The task is to find the pressure that brings the density of Ga4BiAs3 (Pmm2) to 6.569 g/cm³, within 0.030 g/cm³. Each run is a calculation with PBEsol in GPAW. Runs are possible at 0, 2, 4, 6 and 8 GPa, and at no other setting.

At 0 GPa, the starting point, the value is 5.926 g/cm³. The current value is too low. We recall that pressure raises the density. This points to 2 GPa as the next setting, and the calculation gives 6.109 g/cm³. The last step went the right way, but not far enough. The next run is at 6 GPa, further on. It gives 6.425 g/cm³. A straight line through the two latest results suggests about 7.8 GPa. Since 8 GPa is the nearest setting, we run there. It gives 6.565 g/cm³. This is within the tolerance. No further run is needed.

The table below lists all runs described above, in the order in which they were made.

| pressure (GPa) | density (g/cm³) |
|---|---|
| 0 | 5.926 |
| 2 | 6.109 |
| 6 | 6.425 |
| 8 | 6.565 |